### Tuning the density of states near the Fermi level of VWO4 (Cmmm) by thickness of a film with (010) faces

To find the thickness of a film with (010) faces at which the density of states near the Fermi level of VWO4 (Cmmm) comes to 0.711 states/eV per atom within 0.010 states/eV per atom, we ran PBE calculations in Quantum ESPRESSO 7.5. The possible settings were 3.4, 6.9, 10.3 and 13.7 Å, and runs were restricted to these.

Starting at 6.9 Å, we obtained 0.520 states/eV per atom. Because the value was too low and one run gave no direction, we made a second run at 13.7 Å. It came out at 0.485 states/eV per atom. The value moved away from the target, and the next run was placed on the other side, at 3.4 Å. It gave 0.707 states/eV per atom. That result met the target of 0.711 states/eV per atom, and no further runs were made.

The table below lists every run in the order it was carried out.

| thickness (Å) | DOS within 0.2 eV of the Fermi level (states/eV per atom) |
|---|---|
| 6.9 | 0.520 |
| 13.7 | 0.485 |
| 3.4 | 0.707 |